Finding the biaxial strain in the (110) plane that gives In2CdO4 (spinel) the wanted density

The task here is to find the biaxial strain in the (110) plane at which In2CdO4 (spinel) has a density of 6.713 g/cm³, allowing 0.010 g/cm³ either way. The calculations use PBE in VASP. I can only run the calculation at the following settings: -3, -2, -1 and 0 %.

I start with a run at -3 % and obtain 6.846 g/cm³. My result is too high at this point. Since stretching a crystal usually lowers its density, the next setting should be -1 %. It gives 6.707 g/cm³. The result is close enough to the target, so I end the search after two runs.